# The mean nearest-neighbour distance of Ti2C (R-3m) and the biaxial strain in the (10-10) plane needed to reach a given value

We now ask at which biaxial strain in the (10-10) plane the mean nearest-neighbour distance of Ti2C (R-3m) reaches 2.1006 Å, to within 0.0007 Å, and we answer this with calculations using MACE-MPA-0 in MACE. The calculations, however, can be carried out only at -1.5, -1, -0.5 and 0 %, so any answer has to come from among these settings.

At −1.5 %, the first calculation gives a value of 2.0964 Å. To correct a value that is too low, we use the fact that stretching a crystal usually moves its atoms apart. It points to −1 % as the next setting, for which we find 2.1008 Å. That falls within the tolerance, so no further runs are needed, and the search is complete after two runs.